Crystals that contain sodium selected by minimum direct gap

This section identifies which of 16 crystals that contain sodium has a minimum direct gap of 3.7 eV, within 0.2 eV. The minimum direct gap is calculated for one candidate at a time with r2SCAN in GPAW 26.7.0.

The table below lists the volume per atom of each candidate, taken from earlier calculations.

| candidate | structure | volume per atom (Å³) |
|---|---|---|
| Na2LiTlF6 | Fm-3m | 13.8 |
| NaBF4 | Cmcm | 11.6 |
| NaBr | Cmcm | 28.2 |
| KNaBeF4 | P6_3 | 15.2 |
| NaAl2AgTe4 | I-4 | 32.4 |
| Na4HgP2 | R-3m | 26.2 |
| K5NaSe3 | P-62m | 36.2 |
| NaAgCl2 | P3m1 | 21.7 |
| NaCuBr2 | R-3m | 22.5 |
| NaPF4 | R-3m | 12.0 |
| Na3InF6 | Fm-3m | 14.9 |
| Na2TeO3 | Pma2 | 16.0 |
| NaAs3 | R-3m | 35.2 |
| NaAuBr2 | R-3m | 25.4 |
| Rb2NaRhF6 | Fm-3m | 15.4 |
| NaLaTi2O6 | I-42m | 11.6 |

For crystals that contain sodium, previous results show a smaller minimum direct gap in most cases where the volume per atom is larger. This relation directs the search.

NaCuBr2 is taken first and gives 1.8 eV. The value lies below the target. The search therefore moves to KNaBeF4, with a smaller volume per atom of 15.2 Å³, and obtains 7.0 eV. Following a straight line through the two most recent results leads to a volume per atom near 19.8 Å³. The next candidate is therefore NaAgCl2, at 21.7 Å³, giving 2.6 eV. This is too low, so a crystal with a smaller volume per atom is taken next: Na2TeO3, whose volume per atom is 16.0 Å³. It gives 3.8 eV. This crystal is therefore the one sought, and the search ends.